## Search among crystals of space group P4/mbm for a given mean nearest-neighbour distance

The question is which of 10 crystals of space group P4/mbm reaches a mean nearest-neighbour distance of 2.58 Å, with a tolerance of 0.04 Å. Candidates are calculated individually with PET-MAD-S 1.6 in UPET. For each candidate, the mean atomic mass is available in advance:

| candidate | mean atomic mass (u) |
|---|---|
| K3SiF7 | 25.31 |
| Tl3GeF7 | 74.43 |
| Nb3Ga2 | 83.63 |
| CsSnI3 | 126.46 |
| KSrCl3 | 46.61 |
| RbScF4 | 34.40 |
| KAsTe2 | 92.30 |
| La2Pd2Pb | 139.57 |
| Cs2IF | 102.93 |
| Zr2TiSi2 | 57.30 |

In earlier results for crystals of space group P4/mbm, the mean atomic mass and the mean nearest-neighbour distance mostly rise together: a higher mean atomic mass comes with a larger mean nearest-neighbour distance. This is used to select candidates.

The search starts with RbScF4, which gives 2.17 Å.

Since the value is below the target, a crystal with a higher mean atomic mass is chosen next. This is Tl3GeF7 (74.43 u), which gives 2.17 Å.

To bring the value up, Cs2IF is calculated next, with a higher mean atomic mass of 102.93 u. It yields 3.16 Å.

Joining the two most recent results by a straight line indicates a mean atomic mass of about 86.23 u. Among those left, Nb3Ga2 (83.63 u) lies nearest and gives 2.57 Å.

With this result the target of 2.58 Å is met, and the search stops after four runs.